The question is which of 11 crystals of three elements has a shear modulus of 42.7 GPa, to within 2.0 GPa. The shear modulus is calculated for one candidate at a time with GPAW at the PBEsol+D3(BJ) level. Earlier calculations give the formation energy of each candidate, as listed in the table below.

| candidate | structure | formation energy (eV/atom) |
|---|---|---|
| Sr4Te3S | Pm-3m | −1.837 |
| B12AsP | R3m | −0.223 |
| NaCdF3 | cubic perovskite | −2.203 |
| CsSnAs | P6_3mc | −0.428 |
| Al2AsP | Pmn2_1 | −0.432 |
| GaBP2 | P3m1 | −0.104 |
| Sr4TeS3 | Pm-3m | −2.130 |
| GaBP2 | R3m | −0.114 |
| MgZnSe2 | P-6m2 | −0.769 |
| Al3AsP2 | P3m1 | −0.455 |
| TlCuS2 | P-4m2 | −0.306 |

Among crystals of three elements, a higher formation energy has generally gone together with a higher shear modulus in earlier results. The search makes use of this.

We begin with GaBP2 (R3m), which gives 78.4 GPa. The value lies above the target, and MgZnSe2, whose formation energy of −0.769 eV/atom is lower, is tried next. The result is 16.5 GPa. On a linear estimate from the last two results, the target corresponds to a formation energy of roughly −0.492 eV/atom. The closest remaining candidate is Al3AsP2, at −0.455 eV/atom, which yields 43.4 GPa. This crystal therefore meets the requirement, and the search is complete.